# Finding the pressure that gives La2TiRuO6 (Fm-3m) a target mean nearest-neighbour distance

For La2TiRuO6 (Fm-3m), we look for the pressure giving a mean nearest-neighbour distance of 2.0643 Å, accepting results within 0.0020 Å. The calculations use LDA in VASP 6.6.1. The permitted settings are fixed at 0, 5, 10 and 15 GPa, and no other values can be requested.

We start at 0 GPa, which gives 2.0794 Å. Because pressure usually brings the atoms closer together and the current value is too high, the workflow selects 10 GPa as the next setting. It returns 2.0523 Å. A straight line through the last two runs reaches the target at about 5.6 GPa. The nearest available setting is 5 GPa, which gives 2.0652 Å. That is within the tolerance of the target value, and no further runs are needed.